Which of the crystals that contain copper has the mean nearest-neighbour distance we want?

Among 10 crystals that contain copper, we want one whose mean nearest-neighbour distance comes to 2.4361 Å, within 0.0300 Å. The calculations use PBE in the unnamed plane-wave code, one candidate at a time. The table below lists the mean atomic mass of each candidate, which we already know.

\begin{tabular}{lrr}
\hline
candidate & structure & mean atomic mass (u) \\
\hline
HfTiGaCuO6 & R3 & 45.6 \\
CuBi & NiAs type & 136.3 \\
Hf2AlCuO6 & R3 & 54.4 \\
BaCuAgO2 & C2/c & 68.1 \\
Cu2ZnSnS4 & I-42m & 54.9 \\
Cu3IBr2 & P-3m1 & 79.6 \\
Ni3Cu3Sn2 & R-3m & 75.5 \\
In2CuAu & Cmmm & 122.5 \\
CuScO2 & P4/mmm & 35.1 \\
Al3Cu4PtRu4 & Cm & 77.9 \\
\hline
\end{tabular}

To choose well, we use what earlier results show for crystals that contain copper, namely that a higher mean atomic mass mostly comes with a larger mean nearest-neighbour distance. We start with In2CuAu. Its mean nearest-neighbour distance comes out as 2.8020 Å. That is too high, so next we try a crystal with a lower mean atomic mass: Cu3IBr2, whose mean atomic mass is 79.6 u. It gives 2.7505 Å. Too high. So we look for a lower mean atomic mass and choose HfTiGaCuO6, at 45.6 u. Its result is 1.9523 Å. With a straight line through the last two results, the target should be at a mean atomic mass of about 66.2 u. Nearest to that among the rest is BaCuAgO2, at 68.1 u, which gives 2.0410 Å. The value is below the target. We move to a higher mean atomic mass and pick Al3Cu4PtRu4, with 77.9 u, which gives 2.4288 Å. We have found our crystal, so the search is finished.